**The number of layers at which ZnPbO2 (P4mm) reaches a target energy above the bulk**

We ask at which number of layers the energy above the bulk of ZnPbO2 (P4mm) reaches 0.65 J/m², within 0.01 J/m². We answer this with rVV10 calculations in the unnamed code. Calculations are available only at 1, 2, 3 and 4 layers.

We begin with 1 layer, which gives 0.43 J/m². At the edge of the available range, the first setting gives a value below the target. The search is thus restricted to one side. Setting 3 layers is tried next and yields 0.61 J/m².

The previous step helped but did not reach the target. We extend to 4 layers, which gives 0.66 J/m². The target, 0.65 J/m², is thus met within the tolerance. In total the search took three runs.

The runs described above are collected below in the order performed.

| layers | energy above the bulk (J/m²) |
|---|---|
| 1 | 0.43 |
| 3 | 0.61 |
| 4 | 0.66 |